Runs with PBE+D3(BJ) in GPAW are used to pin down the number of layers at which the band gap of SnSeS (P3m1) equals 0.751 eV, to within 0.010 eV. The set-up allows 1, 2, 3 and 5 layers only, so any answer has to come from one of these.

At 1 layer the calculation returns 0.942 eV.

As the opening run used the end-most setting and the result was too high, the search can only go one way from here. 3 layers gave 0.749 eV. Inside the tolerance, so no further runs are needed. Two runs in all.